Our goal is a minimum direct gap of 0.577 eV, within 0.040 eV, among 11 sheets that contain indium. We compute the minimum direct gap of one candidate after another with r2SCAN+D3(BJ) in the unnamed plane-wave code. The next table collects the mean nearest-neighbour distance for each candidate, as found in earlier calculations.

```
candidate                           form  mean nearest-neighbour distance (Å)
In2TeSe                     single layer                                 2.74
GaIn2Se3                    single layer                                 2.51
InGeTe3                         2 layers                                 2.63
AlIn3Se4                        2 layers                                 2.54
ScInTeSe2                   single layer                                 2.76
InTe          parallel, Te over a hollow                                 2.81
In2Bi2Sb2Te9                    2 layers                                 2.97
InSbSe3                         2 layers                                 2.76
GaIn5Se6                        2 layers                                 2.59
InSbS                           2 layers                                 2.62
GaInTeSe                        3 layers                                 2.63
```

Among sheets that contain indium, a larger mean nearest-neighbour distance mostly goes with a smaller minimum direct gap, according to earlier results. This guides our next pick.

We begin the search with ScInTeSe2 and obtain 1.424 eV.

The value is too high. Next comes In2Bi2Sb2Te9, whose mean nearest-neighbour distance of 2.97 Å is larger, and it gives 0.601 eV.

So this is the crystal we want. The search takes two runs in total.